For Li2SnO3 (Cmc2_1), I look for the share of O replaced by S that brings the mean nearest-neighbour distance to 1.999 Å, with a tolerance of 0.020 Å. Each run is a PBEsol calculation in SIESTA. For this question, I am limited to 0, 16.7, 66.7, 83.3 and 100 %.

At 100 % the calculation gives 2.399 Å. At the extreme setting I started from, the result was too high. With just one direction left open, 66.7 % is next, and it gives 2.118 Å. The last step went the right way but not far enough, so I go further, to 16.7 %. It gives 1.998 Å. The result is close enough to the target, so I end the search after three runs. An interpolation between the runs suggests that exactly 1.999 Å corresponds to about 17.1 %.

I collect every run described above in the following table, in the order in which they were made.

| share replaced (%) | mean nearest-neighbour distance (Å) |
|---|---|
| 100 | 2.399 |
| 66.7 | 2.118 |
| 16.7 | 1.998 |